A search of crystals of space group Cmmm for a given density of states near the Fermi level

Goal: a density of states near the Fermi level of 0.55 states/eV per atom, within 0.02 states/eV per atom, among 9 crystals of space group Cmmm. Candidates are run singly with r2SCAN+SOC in VASP. Geometries come from an earlier relaxation with r2SCAN. Known mean atomic mass for all candidates is listed below.

| candidate | mean atomic mass (u) |
|---|---|
| IrRuO4 | 59.55 |
| WMo3 | 117.92 |
| SrCu2O3 | 43.78 |
| NbMo3 | 95.19 |
| Ta3Nb | 158.94 |
| NbW3 | 161.11 |
| NbRe3 | 162.88 |
| SrCo2O3 | 42.25 |
| VIrO4 | 51.19 |

For crystals of space group Cmmm, earlier results link a higher mean atomic mass to a higher density of states near the Fermi level in most cases. This trend guides which candidate comes next.

Starting with SrCo2O3, the calculated density of states near the Fermi level is 0.44 states/eV per atom.

IrRuO4 follows, chosen for its higher mean atomic mass of 59.55 u. Result: 0.45 states/eV per atom.

The result is below target. Next is NbMo3, with a higher mean atomic mass of 95.19 u, giving 0.47 states/eV per atom.

To raise the value, WMo3 (mean atomic mass 117.92 u, so higher) is tried: 0.54 states/eV per atom.

The target is met within the tolerance, and this crystal ends the search.